This section determines the share of Mg replaced by Zn for which the band gap of MgO (rock salt) is 4.138 eV within 0.200 eV. All runs use RPBE in SIESTA. Runs are available at 0, 25, 50, 75 and 100 % and at no intermediate or further settings.

A first run at 50 % results in 1.553 eV. Because the value is too low and one point does not give the direction, the next run is at 100 %. The result is 0.911 eV. Since the last step was in the wrong direction, 25 % on the other side is tried next. The result is 2.190 eV. The change was in the right direction but too small. Going further, to 0 %, gives 4.127 eV. This is within the tolerance, so the search ends after four runs.

The following table gives every run described above, in the order performed.

```
share replaced (%)  band gap (eV)
50                          1.553
100                         0.911
25                          2.190
0                           4.127
```